The target is a mean nearest-neighbour distance of 2.506 Å for Si6Ge3Sn7 (Pm), within 0.002 Å, and the variable to adjust is the biaxial strain in the (010) plane. Each run was a calculation with PBEsol in VASP. It should be said that runs could only be carried out at -1.5, 0, +1.5 and +3 %, and no intermediate settings were considered.

A first run was made at 0 %, and the result is 2.521 Å. It is known that stretching a crystal usually moves its atoms apart. As the result up to this point was too high, this pointed towards −1.5 %, which gave 2.506 Å. The result is within the tolerance of the target, so the search finished after two runs.